### The share of As replaced by P at which In2CdSnAs4 (I-42m) reaches a desired volume per atom

We look for the share of As replaced by P that brings the volume per atom of In2CdSnAs4 (I-42m) to 26.360 Å³, within 0.100 Å³, using r2SCAN calculations in VASP. We can compute the crystal only at 0, 25, 50, 75 and 100 %.

The first run, at 100 %, gives 25.623 Å³. The search starts at an extreme setting, and the value there is too low. That leaves only one direction to go. Setting 75 % comes next and yields 26.292 Å³. That meets the target of 26.360 Å³ within the tolerance, so no further runs are needed.